The electron affinity of films with (11-20) faces and the search for a match

Among 9 films with (11-20) faces, we seek one whose electron affinity is 2.979 eV, within 0.060 eV. Calculations with r2SCAN+rVV10 in VASP check the candidates one at a time. The structures themselves were not relaxed here. That was done before, with r2SCAN. Earlier calculations give the band gap of each candidate. The table lists them.

```
candidate	crystal structure	film	band gap (eV)
MgSiO3(11-20)	R3c	7.3 Å	4.29
GeSnTeSe(11-20)	R3m	8.4 Å	0.93
MgCdSe2(11-20)	R3m	10.8 Å	2.31
GaBN2(11-20)	P3m1	7.2 Å	2.37
MgSe(11-20)	–	8 Å, Se at the surface	3.47
CaZrNi2Sb2(11-20)	R3m	8.7 Å	0.25
Al2SbAs(11-20)	R3m	10.5 Å	0.81
MgZn4S5(11-20)	R3m	5.8 Å	3.20
AlBN2(11-20)	P3m1	10.0 Å	3.04
```

A rule of thumb guides the next pick. In earlier results for films with (11-20) faces, those with a larger band gap mostly have a smaller electron affinity.

AlBN2(11-20) comes first. It gives 2.212 eV.

To bring the value up, we need a smaller band gap. Al2SbAs(11-20) has 0.81 eV and gives 4.429 eV.

Draw a straight line through the last two points. It reaches the target at a band gap of roughly 2.27 eV. MgCdSe2(11-20), at 2.31 eV, is the closest match left. It gives 3.898 eV.

Too high. GaBN2(11-20) has a larger band gap, namely 2.37 eV, so it comes next. It gives 3.066 eV.

The search has not found the crystal it was after. Its band gap should be between 2.37 eV and 3.04 eV, judging by the results so far and by the rule that steered the search. None of the candidates not yet tried lies there. The nearest result was for GaBN2(11-20), at 3.066 eV.